## Searching among crystals that contain zinc for a prescribed transverse speed of sound

The question here is which of 9 crystals that contain zinc has a transverse speed of sound of 4.104 km/s, within 0.100 km/s. The transverse speed of sound is calculated with MACE-MPA-0+D3(BJ) in MACE 0.3.16, for one candidate at a time.

Earlier calculations provide the mean nearest-neighbour distance for every candidate, as collected below.

| candidate | mean nearest-neighbour distance (Å) |
|---|---|
| Sc2ZnO4 (spinel) | 2.055 |
| ZnCd2Te2S (P3m1) | 2.639 |
| MgZn2CdO4 (Amm2) | 2.000 |
| ZnHgSe2 (P6_3mc) | 2.512 |
| Mg5ZnHg2Te4S4 (P1) | 2.540 |
| ZnCdSn2O6 (R3) | 2.076 |
| Mg2Zn3HgO6 (C2) | 1.997 |
| MgZn3CdS5 (R3m) | 2.358 |
| ZnGa6SiN8 (Pm) | 1.887 |

Earlier results for crystals that contain zinc show that those with a larger mean nearest-neighbour distance mostly have a lower transverse speed of sound. This guides the choice among the candidates.

1. The first candidate is Mg2Zn3HgO6, whose transverse speed of sound comes out as 2.379 km/s.
2. Since the result falls short of the target, we turn to a smaller mean nearest-neighbour distance and take ZnGa6SiN8, with 1.887 Å, which gives 4.149 km/s.

That agrees with 4.104 km/s within the tolerance, so this crystal is the one we were looking for.